At which biaxial strain in the (001) plane does the mean nearest-neighbour distance of SiGe2SnO8 (P-1) reach 1.853 Å, within 0.002 Å? Rigid-ion Morse calculations in LAMMPS 22 Jul 2025 are used to find out. Runs are available only at -1, 0, +1 and +2 %.

Run 1 at +1 %: 1.871 Å. Because stretching a crystal usually moves its atoms apart, a value that is too high calls for a move toward 0 %. That run gives 1.853 Å. The result matches the target of 1.853 Å within the tolerance, so the search stops after two runs.